Ga2AsP (P-4m2): setting the mean nearest-neighbour distance by means of the biaxial strain in the (001) plane

To determine the biaxial strain in the (001) plane at which Ga2AsP (P-4m2) attains a mean nearest-neighbour distance of 2.412 Å, within 0.001 Å, a series of rSCAN calculations was carried out in GPAW. Calculations are available only at 0, +1, +2 and +3 %, so the search is confined to these settings.

Starting at 0 %, the calculation gives 2.402 Å.

It is known that stretching a crystal usually moves its atoms apart. As the result so far was too low, the search continued with +2 %, yielding 2.421 Å.

Drawing a straight line through the last two points suggests a setting of about +1.1 %. The calculation at +1 %, the nearest possible value, gives 2.412 Å.

This lies within the tolerance, and the search ended there.